Calculations with PBEsol in VASP were run for Sr2BrN (R-3m) to find the share of Sr replaced by Ca giving a mean nearest-neighbour distance of 2.69 Å, within 0.01 Å. Calculations were possible only at 0, 25, 50, 75 and 100 %, so the search was restricted to these settings.

The first run, at 0 %, gave 2.76 Å.

The opening run sat at one end of the range of settings, and its result was too high. That left settings on one side only, and the run at 25 % that followed gave 2.68 Å.

This met the requirement, and no further runs were made.